Target: a band gap of 0.72 eV for CdS (zinc blende), give or take 0.01 eV. The setting to find is the shear strain between [001] and [110]. Calculations are done with LDA in CP2K 2026.2. The available settings are 0, +2.25, +4.5 and +6.75 %. There are no runs at any other setting.

The first run is at 0 % and gives 0.86 eV. Too high at an extreme setting means the search can only move one way. The next run uses +2.25 % and returns 0.81 eV.

A straight line through the last two runs reaches the target at about +6.3 %. The nearest available setting is +6.75 %, which gives 0.70 eV. Since the target lies between the values at +2.25 % and +6.75 %, we pick +4.5 % from that range. Result: 0.76 eV. The search ends without a match. The target of 0.72 eV falls between the results for +4.5 % and +6.75 %, which are neighbours, but both miss the tolerance. +6.75 % comes closest with 0.70 eV. Interpolating linearly gives about +6.0 % for the target.

For reference, the runs just described, in the order they were carried out:

| strain (%) | band gap (eV) |
|---|---|
| 0 | 0.86 |
| 2.25 | 0.81 |
| 6.75 | 0.70 |
| 4.5 | 0.76 |